Which pressure gives InCu4Bi (P-6m2) a lattice parameter c of 5.395 Å, within 0.010 Å, is determined here by calculations with PBE in GPAW 26.7.0. Runs could be performed at 0, 4, 8 and 12 GPa and at no other settings.

To begin with, a run at 0 GPa gives 5.696 Å. The value so far was too high. Since pressure usually shortens the lattice parameters, the next run moved to 8 GPa, which gave 5.471 Å. A straight line through the last two runs reaches the target at about 10.7 GPa. The nearest available setting is 12 GPa, which gives 5.397 Å. Since this is within the tolerance of the target value, the search was complete after three runs.

Listed below, in order of execution, are all the runs discussed so far.

| pressure (GPa) | c (Å) |
|---|---|
| 0 | 5.696 |
| 8 | 5.471 |
| 12 | 5.397 |